MoTeO6 (Pmn2_1), volume per atom. Want 12.42 Å³, within 0.02 Å³. Will scan biaxial strain in the (010) plane. rev-vdW-DF2 calculations in VASP. Settings are limited to -2, -1, 0, +1 and +2 %. Other values cannot be run.

Initial setting −2 %. Got 12.02 Å³.

The result is too low. From physics, stretching a crystal usually gives it more volume. So the search goes to 0 %. It gives 12.19 Å³.

From a straight line through the last two results: about +2.7 %. Nearest setting, +2 %, gives 12.41 Å³.

Target met. +2 % gives 12.41 Å³. Total: three runs.